### Selecting one of the films that contain silicon by its ionisation energy

PBEsol calculations in VASP 6.6.1 are run on 10 films that contain silicon, one at a time, until one shows an ionisation energy of 4.5 eV within 0.1 eV. The band gap of every candidate is known from earlier calculations and listed below.

| candidate | crystal structure | film | band gap (eV) |
|---|---|---|---|
| SiSn(10-10) | P-3m1 | 11.0 Å, H-capped | 0.66 |
| Si3SnF(100) | – | 13 Å, H-capped, F at the surface | 0.63 |
| Si4SnC(100) | Imm2 | 3.6 Å | 1.05 |
| TiSiN2O(010) | Cc | 11.6 Å | 1.86 |
| Si3Ge(11-20) | P3m1 | 7.7 Å, H-capped | 1.58 |
| Ca4SiGe(101) | P4/mmm | 12.3 Å | 0.64 |
| SiGe2Sn(010) | Fmm2 | 4.9 Å, H-capped | 1.31 |
| Mg2Si(111) | antifluorite | 7.3 Å | 0.66 |
| Li4SiGeO6(010) | Cm | 4.7 Å | 4.05 |
| SiO2(100) | rutile | 18.9 Å | 4.65 |

Among films that contain silicon, a larger band gap has mostly gone with a higher ionisation energy in earlier results, and the search uses this. The search starts with Ca4SiGe(101), which yields 2.9 eV. The value is too low. Moving to a larger band gap, we take TiSiN2O(010), whose band gap is 1.86 eV, and obtain 5.2 eV. The last two results, joined by a straight line, point to a band gap of roughly 1.49 eV. Among those left, Si3Ge(11-20) is closest at 1.58 eV, and its result is 4.8 eV. By a linear estimate, the target corresponds to a band gap of about 1.37 eV. The next candidate is SiGe2Sn(010), nearest at 1.31 eV, which gives 5.0 eV. The rule of thumb fails for SiGe2Sn(010), whose result is further from the target. Since the band gap does not tell the whole story, the search continues. Since the value exceeds the target, we pick SiSn(10-10), with a smaller band gap of 0.66 eV. Its result is 4.5 eV. With this result, the crystal fits the target of 4.5 eV, and no further candidates are needed. The search took five runs.